I looked for the biaxial strain in the (100) plane at which FeCo2NiB4 (Pm) has a volume per atom of 7.52 Å³, within 0.02 Å³. The runs used PBE in VASP. We can only run it at -4.5, -3, -1.5 and 0 %.

The first run, at 0 %, gave 7.83 Å³. The value is too high. From physics, stretching a crystal usually gives it more volume. So the next run uses -3 %. The result is 7.58 Å³.

The step helped but fell short. So I went further, to -4.5 %. That gave 7.48 Å³. I could not reach 7.52 Å³. The neighbouring settings -4.5 % and -3 % bracket it, but both results are outside the tolerance. -4.5 % is closest, with 7.48 Å³. A straight line between them crosses the target near -3.9 %.

Here are all the runs, in the order I made them.

```
strain (%)	volume per atom (Å³)
0	7.83
-3	7.58
-4.5	7.48
```